## Finding an elastic constant C11 match among crystals of four elements

This search looks for a crystal among 11 crystals of four elements whose elastic constant C11 comes to 74 GPa, to within 10 GPa. Each is calculated in turn with PET-OMat-S in UPET. For each candidate, volume per atom is already known from earlier calculations:

```
candidate            volume per atom (Å³)
HfNiRuSi2 (I-4m2)                    14.5
TiPtRuW (P4mm)                       15.6
Ba2TaSbO6 (P4/mmm)                   15.6
HfTaWC3 (I4mm)                       11.3
CoNiSi2Ge2 (R3m)                     14.1
Mg4Cu4Se3S5 (R3m)                    21.5
Sc3Al2GaN6 (P3m1)                    12.8
Mg2ZnCdSe4 (P3m1)                    26.9
Mn3Co2PtSb3 (P3m1)                   17.6
AlIn2Sb2N (P3m1)                     26.7
In2Co3Ni3C2 (P-4m2)                  11.4
```

The choice follows a trend seen before in crystals of four elements. A larger volume per atom there mostly means a lower elastic constant C11. First candidate: AlIn2Sb2N. Elastic constant C11: 59 GPa. The result is below target, so Mg4Cu4Se3S5, with a smaller volume per atom of 21.5 Å³, is next. It gives 80 GPa. This crystal is the one the search was looking for.